The question is which of 10 crystals that contain phosphorus has a longitudinal speed of sound equal to 4.790 km/s to within 0.100 km/s. Candidates are calculated one after another with MACE-MPA-0, using MACE 0.3.16.

The following table gives the mean atomic mass of every candidate, which is available in advance.

```
candidate          mean atomic mass (u)
CsV2P2 (I4/mmm)                      59
Al2Ga2InAsP4 (Cm)                    51
Al2Ga2Sb3P (Amm2)                    74
Na4Mg4Sb3P (Cm)                      49
Al3AsP2 (P3m1)                       36
LaMgPO (R-3m)                        53
AlB2PN2 (I-4m2)                      18
Al3SbAsP (Imm2)                      51
In2AsP (F-43m)                       84
Al3In2As3P2 (R3m)                    60
```

In earlier results for crystals that contain phosphorus, crystals with a higher mean atomic mass mostly had a lower longitudinal speed of sound, and this is used to direct the search. The first candidate is Al3SbAsP. Its longitudinal speed of sound is 5.791 km/s. The value is too high. Al3In2As3P2, with its higher mean atomic mass of 60 u, is calculated next and yields 5.277 km/s. A straight line through the last two results puts the target at a mean atomic mass of about 69 u. Of the remaining candidates, Al2Ga2Sb3P (74 u) comes nearest. It gives 4.493 km/s. The search ends here without a candidate. According to the rule that guided it and the values computed so far, the wanted crystal would have a mean atomic mass from 60 u to 74 u, and none of the candidates not yet computed lies in that interval. Of the crystals computed, Al2Ga2Sb3P came closest, at 4.493 km/s.